Finding the biaxial strain in the (100) plane at which Ta4Co6CuRh (Cm) reaches a target volume per atom

To locate the biaxial strain in the (100) plane at which Ta4Co6CuRh (Cm) attains a volume per atom of 13.04 Å³ within 0.01 Å³, we performed SevenNet-l3i5 calculations in SevenNet at several settings. Only the settings -2.4, -1.6, -0.8 and 0 % are admissible in the runs, which means that the search proceeds over these values alone.

The search opens with a run at 0 %, which gives 13.21 Å³. As the current result is too high and stretching a crystal usually gives it more volume, the search continues on the side this indicates, with −1.6 %. That run gives 13.04 Å³. With this value inside the tolerance, the search is complete after two runs.